Here I look among 12 crystals that contain aluminium for one with a minimum direct gap of 4.745 eV within 0.100 eV, calculating each candidate in turn with HSE06@PBE in GPAW 26.7.0. I did not relax the structures again, as this had been done beforehand with PBEsol. The mean atomic mass of each candidate is already known and listed below.

| candidate | mean atomic mass (u) |
|---|---|
| Al2Ga2As3P (Pm) | 56.14 |
| Al4N3F3 (C2) | 20.69 |
| Al6SbAs3P2 (P31m) | 47.53 |
| Al2Ga4SbAs4P (C2) | 65.44 |
| TaAlPb2O6 (P4/mmm) | 71.83 |
| K4TaAlCl12 (R-3m) | 43.87 |
| Al5InSb6 (P31m) | 81.69 |
| MgZrAl2O6 (P4/mmm) | 26.55 |
| NbAlO4 (P2_1/c) | 30.65 |
| Al2GaBN4 (I-42m) | 23.82 |
| AlGaAsP (Pm) | 50.65 |
| ZnAl2SiN4 (Pm) | 25.43 |

Among crystals that contain aluminium, a higher mean atomic mass has mostly gone with a smaller minimum direct gap in earlier results, and this guides my choice.

The first candidate is Al2GaBN4. Its minimum direct gap is 4.346 eV.

The value is too low, so the next candidate is Al4N3F3, with a lower mean atomic mass of 20.69 u. It yields 4.699 eV.

This is the crystal I was looking for, found after two runs.